Which of the crystals that contain hafnium has the effective electron mass we want

You wanted to know which of the 11 crystals that contain hafnium has an effective electron mass of 0.23 mₑ, within 0.03 mₑ. Since the effective electron mass has to be calculated for one candidate at a time, I ran them one after another with HSE06 in VASP.

For each candidate, the minimum direct gap is known from earlier calculations. Here they are:

| candidate | structure | minimum direct gap (eV) |
|---|---|---|
| Ba3Zr2HfO9 | P-3m1 | 5.1 |
| HfSiS4 | I4_1/amd | 2.9 |
| HfS2 | P4_2/nmc | 1.6 |
| HfSiO4 | I4_1/amd | 7.6 |
| Sr2HfTiO6 | I4/m | 4.3 |
| HfPbN2 | P4/nmm | 1.3 |
| HfCd2Cu4SnS8 | Amm2 | 1.7 |
| HfGeN2O | Cc | 4.8 |
| HfZnN2 | R-3m | 3.8 |
| ZrHf2TiO8 | C2/m | 4.2 |
| Ca2HfO4 | I4/mmm | 5.5 |

Since earlier results for crystals that contain hafnium show that a larger minimum direct gap mostly comes with a larger effective electron mass, I let this guide the choice.

1. My first choice was HfSiS4, and its effective electron mass turned out to be 0.35 mₑ.
2. This was too high, which called for a smaller minimum direct gap. I chose HfCd2Cu4SnS8 at 1.7 eV, and the result was 0.23 mₑ.

That matches 0.23 mₑ, so this crystal is the one the search was after.